**Targeting a given Debye temperature within crystals of three elements**

Which of 14 crystals of three elements has a Debye temperature of 414.90 K within 10.00 K? To answer this, the Debye temperature was calculated candidate by candidate using PBEsol in Quantum ESPRESSO 7.5.

Earlier calculations give the following values of the mean nearest-neighbour distance for the candidates.

| candidate | structure | mean nearest-neighbour distance (Å) |
|---|---|---|
| TiPN3 | Amm2 | 1.70 |
| Zn3CdO4 | R-3m | 2.16 |
| Hf2TiC3 | Immm | 2.24 |
| Y2TlAg | Heusler | 3.18 |
| AlGa2As3 | I-4m2 | 2.45 |
| TaCo2Ir | P4/mmm | 2.61 |
| Ta2VN3 | P-6m2 | 2.15 |
| Li6NCl3 | P-3m1 | 2.25 |
| SnNF | half-Heusler | 2.26 |
| Mg2RuH6 | Fm-3m | 1.82 |
| TaCo2Ag | P4/mmm | 2.59 |
| ScPdAs | half-Heusler | 2.62 |
| Be4TeS3 | P-43m | 2.16 |
| Y2PS | P4/mmm | 2.76 |

The choice of candidates relied on earlier results for crystals of three elements, in which the Debye temperature is mostly lower where the mean nearest-neighbour distance is larger. The calculation for TiPN3, taken first, yields 618.89 K. The result is too high. The next candidate, SnNF, has a larger mean nearest-neighbour distance (2.26 Å) and gives 488.74 K. A straight line through the last two results puts the target at a mean nearest-neighbour distance of about 2.58 Å. Of the remaining candidates, TaCo2Ag (2.59 Å) comes nearest and gives 411.27 K. This crystal meets the criterion, and the search stops here.